Problem: at which biaxial strain in the (100) plane does the maximum atomic spin moment of CeAu4Si2 (Cmmm) reach 0.63 μB, to within 0.01 μB? We answer this with PBE calculations in GPAW 26.7.0. Keep in mind that calculations are available only at -3, -1.5, 0, +1.5 and +3 %, so the answer has to be one of these settings.

A first run at +3 % gives 0.68 μB. Result of the first run, at an extreme setting: too high. Settings on one side are therefore excluded, and 0 % is run next. It gives 0.63 μB. That is close enough to the target of 0.63 μB, and the search ends after two runs.